Target: volume per atom of NiPtO4 (P-3m1) equal to 10.859 Å³ within 0.020 Å³, varying strain along [0001] under uniaxial stress. Method rVV10, code unnamed. There are no runs outside -3, -2, -1 and 0 %, so intermediate settings cannot be checked.

At 0 % the result is 11.085 Å³. The value so far is too high. Since stretching a crystal usually gives it more volume, the next setting to try is −2 %, which gives 10.905 Å³. Right direction, too short. Going further, to −3 %, gives 10.816 Å³. No setting hits the target. −3 % and −2 % are neighbours and bracket 10.859 Å³, but neither result is within the tolerance. The closest is −3 %, at 10.816 Å³. Linear interpolation between the two puts the target at about −2.5 %.